## Finding the biaxial strain in the (0001) plane that sets the volume per atom of GeC (P6_3mc)

We look for the biaxial strain in the (0001) plane at which GeC (P6_3mc) has a volume per atom of 11.221 Å³. A deviation of up to 0.040 Å³ is accepted. Each run is an LDA calculation with CP2K. The list of possible settings is fixed: -2, -1, 0, +1 and +2 %. Runs at other settings are not possible.

We start at 0 %. The result is 11.428 Å³.

The last result is too high. The relevant physics is that stretching a crystal usually gives it more volume. -2 % lies on the side this suggests. Its result is 11.022 Å³.

The last two runs suggest, by a straight line, a setting of about -1.0 %. The closest we can use is -1 %. It gives 11.224 Å³.

That is within the tolerance of the target. The search ends here.